The search concerns which of 14 antimony-doped crystals has a change in volume per atom of -0.5 % to within 0.1 %. Candidates are evaluated one by one using r2SCAN in VASP 6.6.1.

The following table lists the candidates together with their distance to the site's neighbours, taken from earlier calculations.

| candidate | crystal structure | defect | mean distance to neighbours (Å) |
|---|---|---|---|
| Nb3Sn | Pm-3n | Sb-doped, cell of 32 atoms | 2.9510 |
| MgZnSe2 | P3m1 | Sb-doped, cell of 36 atoms | 2.6618 |
| NbH | I4/mmm | Sb-doped, cell of 32 atoms | 2.2483 |
| MgTiO3 | R3c | Sb-doped, cell of 40 atoms | 1.9999 |
| MgPbSe2 | R-3m | Sb-doped, cell of 28 atoms | 2.8718 |
| Sc5Pb3 | P6_3/mcm | Sb-doped, cell of 32 atoms | 3.1772 |
| Ge5Sn | I-4m2 | Sb-doped, cell of 30 atoms | 2.6575 |
| Cd3Hg2SeS4 | I-4m2 | Sb-doped, cell of 30 atoms | 2.6419 |
| Ge3Sn3TeSe5 | P3m1 | Sb-doped, cell of 36 atoms | 3.0969 |
| SiGe | P3m1 | Sb-doped, cell of 24 atoms | 2.6003 |
| ZnGeH6 | R-3 | Sb-doped, cell of 32 atoms | 1.8743 |
| TiSi4C5 | R3m | Sb-doped, cell of 40 atoms | 2.0729 |
| Si7Ge3 | Cm | Sb-doped, cell of 30 atoms | 2.5866 |
| Ti2NbMoN4 | P-3m1 | Sb-doped, cell of 32 atoms | 2.3561 |

Earlier results for antimony-doped crystals show that a larger distance to the site's neighbours mostly goes with a smaller change in volume per atom, and this trend is used to guide the choice of candidates.

1. Calculation of the first candidate, Sb-doped ZnGeH6, gives 9.7 %.
2. The result lies above the target, and the next candidate is therefore Sb-doped Ge3Sn3TeSe5, whose distance to the site's neighbours is larger at 3.0969 Å. A value of -0.5 % is obtained.

This crystal is therefore the one sought, and the search was ended after two runs.